This entry determines the biaxial strain in the (11-20) plane at which the minimum direct gap of AlGa2N3 (P3m1) reaches 2.481 eV, within 0.020 eV, using PBEsol calculations in VASP 6.6.1. The data cover the settings -1, 0, +1 and +2 % and no others.

The first run, at 0 %, gives 2.413 eV. Since one run cannot show the direction, a second is made at +1 % after this low value. It returns 2.236 eV. With the previous step in the wrong direction, the run at -1 % follows and returns 2.478 eV. Here the result is close enough to 2.481 eV to fall within the tolerance, which ends the search.